Here the question is which of 10 crystals of space group Cm that contain phosphorus gives a density of 3.5 g/cm³. A deviation of 0.1 g/cm³ is allowed. The density is calculated candidate by candidate, using SevenNet-0 in SevenNet. For each candidate, the mean atomic mass is known in advance. It is shown below.

```
candidate	mean atomic mass (u)
AlGaAsP	51
Al3SbAsP	51
Al2Ga2InAs2P3	55
Ga4AsP3	56
AlGa3P4	45
Al2Ga4As3P3	54
GaIn5As5P	87
Al2GaInAsP3	51
AlIn4SbP4	73
TaNbAs2P2	81
```

For crystals of space group Cm that contain phosphorus, earlier results link two properties. When the mean atomic mass is higher, the density is mostly higher. The search follows this trend.

The first candidate is TaNbAs2P2. Its density comes out at 7.7 g/cm³. The result is above the target. A crystal with a lower mean atomic mass is needed. AlGa3P4 has a mean atomic mass of 45 u, and it gives 3.6 g/cm³. That is close enough to 3.5 g/cm³. So this crystal is the answer. It took two runs.